Among 17 crystals that contain arsenic, one with a density of 3.9 g/cm³ ± 0.2 g/cm³ is sought. Each candidate is calculated in turn, using MACE-MPA-0 in MACE.

Candidates and their known mean atomic mass:

```json
[
  {"candidate": "GaAl3As4", "structure": "P-43m", "mean atomic mass (u)": 56},
  {"candidate": "Ca3TiAs2C", "structure": "P-6m2", "mean atomic mass (u)": 47},
  {"candidate": "AlGa3SbAs2P", "structure": "Cm", "mean atomic mass (u)": 67},
  {"candidate": "ZrCoAs", "structure": "half-Heusler", "mean atomic mass (u)": 75},
  {"candidate": "TiMnAsP", "structure": "P3m1", "mean atomic mass (u)": 52},
  {"candidate": "Ga3SbAsP", "structure": "Imm2", "mean atomic mass (u)": 73},
  {"candidate": "Ga5In3SbAsP6", "structure": "Cm", "mean atomic mass (u)": 67},
  {"candidate": "AlGaInSb2As", "structure": "Cm", "mean atomic mass (u)": 88},
  {"candidate": "ZrZn4Bi2As2", "structure": "P4/mmm", "mean atomic mass (u)": 102},
  {"candidate": "Ni4BiAs3", "structure": "Pmm2", "mean atomic mass (u)": 84},
  {"candidate": "Al3Ga2Sb4As", "structure": "Imm2", "mean atomic mass (u)": 78},
  {"candidate": "TaGaAs", "structure": "C2", "mean atomic mass (u)": 109},
  {"candidate": "Al2Ga6As7P", "structure": "P3m1", "mean atomic mass (u)": 64},
  {"candidate": "In8SbAsP6", "structure": "Cm", "mean atomic mass (u)": 81},
  {"candidate": "AlGa7Sb3As5", "structure": "Cm", "mean atomic mass (u)": 78},
  {"candidate": "Al2In4Sb3As3", "structure": "C2", "mean atomic mass (u)": 92},
  {"candidate": "Na6BiAs", "structure": "P4/mmm", "mean atomic mass (u)": 53}
]
```

Among crystals that contain arsenic, a higher mean atomic mass mostly goes with a higher density, according to earlier results. The search uses this. First candidate: AlGaInSb2As. Its density is 4.9 g/cm³. A candidate with a lower mean atomic mass should bring the value down. The next one is Al3Ga2Sb4As, whose mean atomic mass is 78 u, and it gives 4.6 g/cm³. A straight line through the last two results puts the target at a mean atomic mass of about 55 u. Nearest among those left: GaAl3As4 (56 u), giving 4.0 g/cm³. This is the crystal that was sought. The search ends.